Finding the strain along [001] under uniaxial stress that gives WMoAs2P2 (Cm) a chosen volume per atom

We want to find the strain along [001] under uniaxial stress at which WMoAs2P2 (Cm) has a volume per atom of 15.75 Å³, give or take 0.01 Å³. To get there we run PBEsol calculations in GPAW 26.7.0. The settings we can run are -1, 0, +1 and +2 %, and those are the only ones available to us.

We begin at 0 %, which gives 15.60 Å³.
The value so far is too low. We know that stretching a crystal usually gives it more volume, so the next setting should be on the side this points to. That is +2 %, and it gives 15.75 Å³.
Close enough, so no further runs are needed.